This brief seeks the pressure that brings the change in volume per atom of TiMoN2 (P6_3/mmc) to -1.6 % within 0.2 %, using PBEsol in the unnamed plane-wave code. Only the following settings can be calculated: 4, 8, 12 and 16 GPa.

The first run, at 8 GPa, gives -2.3 %. Too low, but a single run cannot show which way to go. A second run at 12 GPa gives -3.3 %. Drawing a straight line through the last two results gives about 5.2 GPa, so the next run is at 4 GPa, the nearest setting. It gives -1.2 %. Between 4 GPa and 8 GPa the result crosses -1.6 %, but no available setting gets close enough. The nearer of the two is 4 GPa (-1.2 %). A straight-line estimate places the target at about 5.5 GPa.